### Which of the crystals that contain arsenic has the effective hole mass we want

The question is which of 16 crystals that contain arsenic has an effective hole mass of 0.093 mₑ, within 0.009 mₑ. I calculated the effective hole mass for one candidate at a time, with r2SCAN in VASP 6.6.1.

Each candidate's band gap is known from earlier calculations, as follows:

```
candidate          band gap (eV)
Al4SbAsP2 (Pm)             0.865
Ga7As3P4 (R3m)             1.358
MgIn2SnAs4 (P1)            0.310
AlIn2As3 (Imm2)            0.810
SrSiAs2 (I-42d)            1.153
Al6SbAs2P3 (Pm)            0.935
Al8SbAs7 (Pm)              1.631
Ca2AsF (P-3m1)             0.374
Al5InAs5P (Pm)             1.506
Al3AsP2 (Cm)               2.163
Al2Ga2Sb3As (R3m)          0.664
Al2InB3As6 (Cm)            0.410
Al3GaSbAs3 (Amm2)          0.502
Al5GaAs6 (P3m1)            1.721
Al2Ga6AsP7 (P3m1)          1.607
Al6As3P2N (P31m)           1.314
```

I went by a trend seen in earlier results for crystals that contain arsenic. Those with a larger band gap mostly have a larger effective hole mass.

The first candidate is Al2InB3As6. Its effective hole mass comes out as 0.187 mₑ.

Too high, so I picked MgIn2SnAs4, whose band gap is smaller at 0.310 eV. Its result is 0.094 mₑ.

So this is the crystal that meets 0.093 mₑ.